## Which of the crystals that contain titanium has the wanted formation energy

Here, 13 crystals that contain titanium are candidates, and the task is to find one whose formation energy is -0.816 eV/atom, within 0.090 eV/atom. Formation energy is calculated for each in turn with SevenNet-l3i5 in SevenNet 0.13.0. For the candidates, earlier calculations provide the mean nearest-neighbour distance listed here.

\begin{tabular}{lr}
\hline
candidate & mean nearest-neighbour distance (Å) \\
\hline
Ti3Bi4O12 (C2/m) & 2.00 \\
Ti3Co3Si2Ge (P-6) & 2.43 \\
TiTa3Al2C2 (P3m1) & 2.33 \\
BaSrTiSnO6 (F-43m) & 2.17 \\
Mg2HfTiO6 (P4mm) & 1.93 \\
MgTiSnO5 (Cmc2\_1) & 1.96 \\
LaTiNO2 (Pmma) & 2.09 \\
HfTi3O8 (P2/m) & 1.99 \\
Sr2TiRuO6 (I4/m) & 2.11 \\
BaSrTiSnO6 (P4mm) & 2.17 \\
TiTaNbSi6 (P2) & 2.56 \\
HfTiC2 (P3m1) & 2.18 \\
Ba2TiRuO6 (P4/mmm) & 2.18 \\
\hline
\end{tabular}

Among crystals that contain titanium, a larger mean nearest-neighbour distance has mostly gone with a higher formation energy in earlier results. The search uses this as a guide. For the first candidate, Sr2TiRuO6, the result is -2.470 eV/atom. Ti3Co3Si2Ge follows, as its mean nearest-neighbour distance of 2.43 Å is larger and the last result was too low. The result is -0.768 eV/atom. Here the result falls within the tolerance, identifying this crystal as the one looked for.